Here the goal is an effective hole mass of 3.3 mₑ, to within 0.1 mₑ, among 13 sheets that contain sulfur. I did the calculations one by one with LDA in SIESTA. For the structures I used PBE+D3(BJ) relaxations done in advance, with a different method from the one used here.

I collected the band gap of the candidates from earlier calculations in this table:

| candidate | form | band gap (eV) |
|---|---|---|
| W2SeS3 | single layer | 1.8 |
| W3MoS8 | 2 layers | 1.2 |
| Pd3P2S8 | 3 layers | 1.4 |
| Ga5InSe4S2 | 2 layers | 1.4 |
| In4Se3S | single layer | 1.7 |
| WMoS4 | 2 layers | 1.2 |
| Hf2SeS3 | single layer | 0.7 |
| PtSnSe2S2 | 2 layers | 0.5 |
| HfS2 | 2 layers | 1.0 |
| GaInS2 | 2 layers | 1.4 |
| WMoSe3S | 4 layers | 0.6 |
| Sn2SeS3 | single layer | 1.0 |
| Sb4Te3S3 | single layer | 0.8 |

I chose the next candidate using a trend from earlier results: for sheets that contain sulfur, a larger band gap mostly means a larger effective hole mass.

The first run, on Hf2SeS3, gives 0.2 mₑ. That is too low. The next candidate has a larger band gap. It is In4Se3S, at 1.7 eV, and it gives 3.3 mₑ. This is the one, and the search ends here.